# Screening crystals of the NiAs type by volume per atom

Among 13 crystals of the NiAs type, I looked for one with a volume per atom of 20.65 Å³, within 0.30 Å³, calculating the volume per atom with PET-OMAD-S in UPET 0.3.1 for one candidate at a time.

The mean atomic mass is already known for every candidate and is listed below:

```
candidate	mean atomic mass (u)
ZrSi	60
LuS	104
RhTe	115
HfSi	103
GaP	50
InAu	156
NiTe	93
PtBi	202
PdS	69
YTe	108
PtGe	134
PtSn	157
TiSi	38
```

To choose the next candidate, I relied on earlier results for crystals of the NiAs type: those with a higher mean atomic mass mostly show a larger volume per atom.

Starting with PtGe, I obtained a volume per atom of 16.91 Å³. As the value was too low, I moved to PtBi, whose mean atomic mass of 202 u is higher. It gave 22.58 Å³. The result being too high, the next candidate was PtSn, which has a lower mean atomic mass (157 u). It gave 20.00 Å³. I regret that the search ended without finding a crystal that meets the requirement. By the rule that guided it and by the results obtained, the mean atomic mass of the wanted crystal should fall between 157 u and 202 u. No untried candidate lies in that interval. Of all the crystals computed, PtSn came closest, with 20.00 Å³.